**Selecting from sheets that contain tin by energy above the bulk**

Which of 11 sheets that contain tin has an energy above the bulk of 0.214 J/m², within 0.010 J/m²? The energy above the bulk is calculated with LDA in CP2K, one candidate at a time.

Previous calculations provide the layer spacing for all candidates:

| candidate | form | layer spacing (Å) |
|---|---|---|
| TiSn2Se2S4 | 2 layers | 5.72 |
| ZrTiSn2S8 | 2 layers | 5.62 |
| TiSn2S6 | 2 layers | 5.57 |
| PbSnS2 | 5 layers | 5.67 |
| Ti3SnSe8 | 2 layers | 5.89 |
| SnO | 2 layers | 4.69 |
| SnPbO2 | 2 layers | 4.71 |
| SnO2 | 3 layers | 4.19 |
| SnS2 | 3 layers | 5.65 |
| SnF4 | 4 layers | 3.73 |
| SnSe2 | 2 layers | 5.86 |

The search relies on a trend seen in earlier results for sheets that contain tin. Those with a larger layer spacing mostly have a lower energy above the bulk. The first calculation, for SnO2, gives 0.319 J/m². Since the value is too high, SnPbO2 is chosen next for its larger layer spacing, 4.71 Å. It gives 0.336 J/m². The value for SnPbO2 moved the wrong way. The rule of thumb based on the layer spacing is only a guide, and the search continues. Since the value is too high, TiSn2S6 is chosen next for its larger layer spacing, 5.57 Å. It gives 0.237 J/m². The last two results, on a straight line, point to a layer spacing of about 5.77 Å. Among those left, TiSn2Se2S4 is closest with 5.72 Å. Its result is 0.229 J/m². Too high. The search moves to a larger layer spacing and takes SnSe2 (5.86 Å). Its result is 0.208 J/m². That matches the target of 0.214 J/m², so this is the crystal sought. The search stops here.